### Finding the pressure that gives TiCu (WC type) a target volume per atom

The task is to find the pressure that gives TiCu (WC type) a volume per atom of 12.79 Å³, to within 0.05 Å³. The runs use PBEsol in Quantum ESPRESSO. Calculations are available only at the following settings: 0, 2.5, 5, 7.5 and 10 GPa.

The search begins at 2.5 GPa, with a result of 13.45 Å³.
So far the result is too high. It is known that pressure lowers the volume per atom. The search therefore continues with 7.5 GPa and obtains 12.99 Å³.
From the last two runs, a linear estimate gives about 9.7 GPa. The closest available setting, 10 GPa, yields 12.77 Å³.
The result is close enough to the target of 12.79 Å³, and the search stops here.